Density of crystals that contain arsenic: search for a target value

This section searches 14 crystals that contain arsenic for a density of 9.181 g/cm³, within 0.200 g/cm³. Calculations are done individually with VASP, using r2SCAN.

Known values of the mean atomic mass for all candidates are given in the following table.

```
candidate      structure  mean atomic mass (u)
In4AsN3            P-43m                 72.03
TaNb3Sb2As2           Cm                106.63
GaIn4Sb3As2           Cm                104.41
Al2Ga3As5            R3m                 63.77
In3AsP2             Pmm2                 80.22
ScAsO4              Cmmm                 30.65
AlIn2Sb2As          Imm2                 95.84
Mo2AsP              Pmm2                 74.45
Ta2AsP              Imm2                116.95
TaNb2AsO10          Amm2                 42.98
GaIn2SbAs2            Cm                 95.16
Zn2Pb2SbAsP2          P1                100.47
CaBAs               C2/m                 41.94
CdGeAsP       I2_12_12_1                 72.73
```

For crystals that contain arsenic, earlier results indicate that a higher mean atomic mass mostly goes with a higher density. The next candidate is chosen on this basis.

The first candidate is GaIn2SbAs2. Its density comes out as 5.534 g/cm³. Below target. Next is Ta2AsP, with a higher mean atomic mass (116.95 u). Result: 11.724 g/cm³. A straight line through the last two results puts the target at a mean atomic mass of about 108.00 u. Of the remaining candidates, TaNb3Sb2As2 comes nearest (106.63 u), and it gives 9.158 g/cm³. This crystal is the one sought, and the search ends.